Problem: which of 11 sheets that contain hafnium has an ionisation energy of 5.94 eV, within 0.05 eV? The ionisation energy is calculated for one candidate at a time with r2SCAN+D3(BJ) in the unnamed plane-wave code. Earlier calculations give the following values of mean nearest-neighbour distance for the candidates.

```
candidate	form	mean nearest-neighbour distance (Å)
Zr3Hf2S10	2 layers	2.551
Hf3Se5S	2 layers	2.622
Hf3SnSe2S6	2 layers	2.566
ZrHf2TiS8	3 layers	2.496
Zr2HfSe6	2 layers	2.674
ZrHfS4	2 layers	2.545
ZrHfSn2S8	single layer	2.539
HfSn3S8	single layer	2.565
HfSe2	4 layers	2.669
HfTi2Se6	2 layers	2.572
ZrHf2Te2S4	2 layers	2.613
```

Among sheets that contain hafnium, earlier results show that the ionisation energy is mostly lower where the mean nearest-neighbour distance is larger. This rule guides the search. Starting with HfSn3S8, the calculation gives an ionisation energy of 7.13 eV. To bring the value down, Zr2HfSe6 is calculated (mean nearest-neighbour distance 2.674 Å, larger): 5.93 eV. That result matches the target of 5.94 eV, and the search stops after two runs.